The biaxial strain in the (0001) plane at which the density of AlInSbP (R3m) attains 4.301 g/cm³, to within 0.010 g/cm³, is to be determined. For this purpose, calculations are carried out with PET-OMat-S using UPET. The settings open to calculation are restricted to -2.4, -1.2, 0, +1.2 and +2.4 %.

The starting point is −1.2 %, for which 4.446 g/cm³ is found. The value obtained so far is too high. Since stretching a crystal usually lowers its density, the next run is made at 0 %, which gives 4.374 g/cm³. A straight line through the last two runs reaches the target at about +1.2 %. The nearest available setting is +1.2 %, which gives 4.301 g/cm³. With this result the target of 4.301 g/cm³ is reached within the tolerance, and the search is ended.